We sought to identify which of 13 crystals of space group C2/m has a volume per atom of 22.563 Å³, to within 0.700 Å³, by calculating the volume per atom of one candidate at a time with LDA in CP2K. The mean atomic mass, which is already known for every candidate, is listed below.

| candidate | mean atomic mass (u) |
|---|---|
| ScAl2Ga2N5 | 30.84 |
| InCuI4 | 114.33 |
| Ge2Sn | 87.99 |
| Sb4Te3Se3 | 110.68 |
| AlInCu2Sn2O8 | 45.31 |
| GePb3 | 173.56 |
| Bi2Sb4Te3Se6 | 117.44 |
| In2Ni3Bi2 | 117.67 |
| Ga4Te3Se3 | 89.86 |
| Mg5ZnSe6 | 55.06 |
| As2Se3 | 77.35 |
| Pb5Te3Se2 | 157.67 |
| Al3Ni | 34.91 |

In previous work on crystals of space group C2/m, crystals with a higher mean atomic mass were found for the most part to have a larger volume per atom. This observation informed the order in which candidates were examined.

For the first candidate, Mg5ZnSe6, the calculation gave 19.796 Å³.

To raise the value, a candidate with a higher mean atomic mass was selected. As2Se3, with 77.35 u, gave 22.197 Å³.

This crystal thus satisfies the target of 22.563 Å³ and concludes the search.